Finding the biaxial strain in the (001) plane that gives Co2Pd (Immm) a set density of states near the Fermi level

The question is which biaxial strain in the (001) plane brings the density of states near the Fermi level of Co2Pd (Immm) to 1.048 states/eV per atom, within 0.006 states/eV per atom. Each run uses PBEsol in GPAW 26.7.0. Only the settings -3, -1.5, 0, +1.5 and +3 % are available for runs.

Run one: 0 %, with 1.102 states/eV per atom. The value exceeds the target, and the right direction is not yet clear. At -1.5 %, the result is 1.070 states/eV per atom. A linear estimate from the last two runs puts the target near -2.5 %. The closest setting, -3 %, yields 1.048 states/eV per atom. The result lies within tolerance, and the search is complete after three runs.